Setting the birefringence of BaTiO3 (P4mm) by adjustment of biaxial strain in the (001) plane

At which biaxial strain in the (001) plane does the birefringence of BaTiO3 (P4mm) come to -0.1590, within 0.0050? Calculations with LDA, performed in Quantum ESPRESSO 7.5, are used to answer this. Structural relaxation was carried out in advance with PBEsol, not with the method used for the values reported here. Calculations are available only at the following settings: -1.5, -0.75, 0, +0.75 and +1.5 %.

The search begins at -1.5 %, which gives -0.1823. With the first run at the limit of the range giving too low a value, the remaining settings all lie on one side of it. Of these, -0.75 % is taken next. The result is -0.1610. The result is close enough to the target, and the search stops after two runs.